Among 8 films with (100) faces, the one with an ionisation energy of 5.07 eV, within 0.02 eV, is sought. The ionisation energy is calculated for one candidate at a time, with LDA in SIESTA 5.4.2. The crystal structures were relaxed beforehand with PBE. This is a different method. The band gap of each candidate is known from earlier calculations. The values are listed below.

<table>
<tr><th>candidate</th><th>crystal structure</th><th>film</th><th>band gap (eV)</th></tr>
<tr><td>Li3PSe2S2(100)</td><td>P-42_1m</td><td>6.2 Å</td><td>2.475</td></tr>
<tr><td>HfWO4(100)</td><td>Pmn2_1</td><td>6.1 Å</td><td>0.238</td></tr>
<tr><td>GaIn2N3(100)</td><td>Cmc2_1</td><td>10.4 Å</td><td>0.541</td></tr>
<tr><td>MgGeN2(100)</td><td>Pna2_1</td><td>5.6 Å</td><td>1.442</td></tr>
<tr><td>Al2GaAs3(100)</td><td>Imm2</td><td>6.1 Å</td><td>0.339</td></tr>
<tr><td>GaAlAs2(100)</td><td>Pmn2_1</td><td>6.1 Å</td><td>0.910</td></tr>
<tr><td>Al5AsP4(100)</td><td>I-4</td><td>17.6 Å</td><td>0.497</td></tr>
<tr><td>Al2Ga3Sb2As3(100)</td><td>I-4m2</td><td>8.4 Å</td><td>0.717</td></tr>
</table>

Earlier results for films with (100) faces show that those with a larger band gap mostly have a higher ionisation energy. This is used to guide the choice.

The first choice is Li3PSe2S2(100), with a result of 5.89 eV. The result is too high. A smaller band gap is therefore sought. MgGeN2(100) is chosen (1.442 eV), and it gives 5.07 eV. The crystal sought has therefore been found.